Among 14 crystals of four elements, a mean nearest-neighbour distance of 2.408 Å, within 0.050 Å, is sought. Each candidate is calculated in turn with PBE in the unnamed plane-wave code. Each candidate is listed with its known mean atomic mass:

```
candidate	mean atomic mass (u)
NbCr2WN2 (P4mm)	68.1
Au2BiSbTe4 (Cc)	154.4
HfTi2Pb3O9 (P4/mmm)	69.3
Cs2Pb2I5Br (I4/mmm)	139.5
YAl2GaN4 (I4/mmm)	33.6
ScAlGa2N4 (Cm)	33.4
Ti2InNi2P (R3m)	59.8
Ca4BiSbO (I4mm)	72.4
FeCoNiPd (R3m)	70.0
Sr2RuGeO6 (I4/m)	44.5
MgZn4SnO6 (P3m1)	41.7
LiIn2CuS4 (I-4)	53.5
Cs2Sr2I3Cl3 (P-4m2)	92.8
Sr2HfRuO6 (I4/m)	55.1
```

Among crystals of four elements, those with a higher mean atomic mass have mostly had a larger mean nearest-neighbour distance in earlier results, and the search uses this.

1. First candidate: Ca4BiSbO. Its mean nearest-neighbour distance comes out as 2.730 Å.
2. This is too high, so the next candidate has a lower mean atomic mass: Sr2RuGeO6, with 44.5 u. It gives 2.063 Å.
3. Following a linear estimate, the target should lie at a mean atomic mass of about 58.9 u. No remaining crystal is closer to this than Ti2InNi2P, at 59.8 u. Its result is 2.383 Å.

This is within the tolerance, and the search stops at this crystal after three runs.